# A search for a target maximum atomic spin moment of VFeC (P3m1) by adjusting the strain along [0001] under uniaxial stress

The aim is to find the strain along [0001] under uniaxial stress at which the maximum atomic spin moment of VFeC (P3m1) reaches 1.829 μB, within 0.006 μB. Calculations with r2SCAN in VASP are used to answer this. All structures used here had first been relaxed with PBEsol. The choice is limited to -0.8, 0, +0.8 and +1.6 %, because runs were possible only at these settings.

A first run at −0.8 % results in 1.813 μB. With the first run at the limit of the range and its value too low, only the settings on the far side were left to try. +0.8 % came next and gave 1.869 μB. From a straight line through the last two runs, the target should be reached near −0.34 %. The run at 0 %, the nearest available setting, gives 1.843 μB. The neighbouring settings −0.8 % and 0 % gave results on either side of 1.829 μB, but neither came within the tolerance. The closer of the two was 0 %, with 1.843 μB. A straight line between the two results reaches 1.829 μB at about −0.37 %.